Using VASP 6.6.1 with PBEsol, we search for the strain along [001] under uniaxial stress giving Ni3Si2Ge (Pm) a transverse strain of -0.995 %, within 0.100 %. The available settings are -2, -1, +1 and +2 %, and runs are limited to these.

Starting at +1 %, the calculation yields -0.472 %. So far the result is too high. Given that a crystal that is stretched in one direction usually shrinks across it, +2 % is the natural next step, and it gives -0.930 %. The search ends at +2 % with -0.930 %, after two runs.